This section determines, by calculation with PBE in the unnamed plane-wave code, the biaxial strain in the (100) plane that gives CoPd (C2/m) a strain normal to the plane of -0.7 % to within 0.1 %. At settings other than -1, -0.5, +0.5 and +1 %, no runs could be done.

The search begins at -0.5 %, where the result is 0.4 %. It is known that a crystal that is stretched in a plane usually gets thinner across it. With the current value too high, the search therefore moves to +0.5 %, where the result is -0.4 %.

Drawing a straight line through the two most recent results gives an estimate of about +0.87 %. At the nearest available setting, +1 %, the value is -0.7 %. The result therefore agrees with the target of -0.7 % within the tolerance, and no further run is needed.

The runs described above are listed below in the order in which they were carried out.

| strain (%) | normal strain (%) |
|---|---|
| -0.5 | 0.4 |
| 0.5 | -0.4 |
| 1 | -0.7 |